## Search among crystals of 5 elements for a given band gap

The aim is to find which of 13 crystals of 5 elements has a band gap of 1.68 eV, within 0.10 eV. The band gap is calculated for one candidate at a time with PBEsol in ABINIT.

Earlier calculations give the mean nearest-neighbour distance for every candidate, as shown in the following table.

```
candidate              mean nearest-neighbour distance (Å)
NaSrHfBiO6 (F-43m)                                   2.214
BaNaHfNbO6 (F-43m)                                   2.171
BaSrTiNbO6 (F-43m)                                   2.154
SrLiHfBiO6 (F-43m)                                   2.209
Li4Ti2SiGeO10 (P-4m2)                                1.773
YScAlInO6 (R3)                                       1.991
AlGa2BP2N2 (Pm)                                      1.858
ZnCdSiGeO6 (R3)                                      1.864
BaSrHfNbO6 (F-43m)                                   2.197
NaTiSnBiO6 (R3)                                      2.053
BaSrZrNbO6 (F-43m)                                   2.197
Ga2In2SbAs2P (Pm)                                    2.485
ZrSiGeSnO8 (Pm)                                      1.900
```

The candidates are crystals of 5 elements. For such crystals of 5 elements, earlier results link a larger mean nearest-neighbour distance with a smaller band gap in most cases. The choice relies on this link. Ga2In2SbAs2P is calculated first and gives 0.00 eV. Since the value is below the target, a crystal with a smaller mean nearest-neighbour distance is chosen next. This is NaSrHfBiO6 (2.214 Å), which gives 1.60 eV. The result matches the target of 1.68 eV within the tolerance, so this crystal is the one sought.